Searching crystals of space group I-4m2 for a target elastic constant C33

Using PBEsol+D3(BJ) in SIESTA, we calculate the elastic constant C33 of 8 crystals of space group I-4m2 one by one until we find a value within 2.0 GPa of 118.9 GPa.

Previous calculations provide the formation energy for every candidate:

```
candidate,formation energy (eV/atom)
Zn4CdSe3S2,-0.5885
Al5As2P3,-0.4506
Mg4CdSe3S2,-1.1740
Zn5Te2S3,-0.4779
MgCd4Se5,-0.6291
Cd4HgSe5,-0.4194
Mg2HgTe2Se,-0.6325
Zn2HgTe2Se,-0.1770
```

Among crystals of space group I-4m2, a higher formation energy has mostly gone with a higher elastic constant C33 in earlier results, and this guides which candidate to try next. The first candidate is Zn4CdSe3S2, and its elastic constant C33 comes out at 99.9 GPa. The result falls short, so we pick Al5As2P3, with a higher formation energy of -0.4506 eV/atom. Its result is 119.9 GPa. This is close enough to the target, and the search among the candidates ends here after two runs.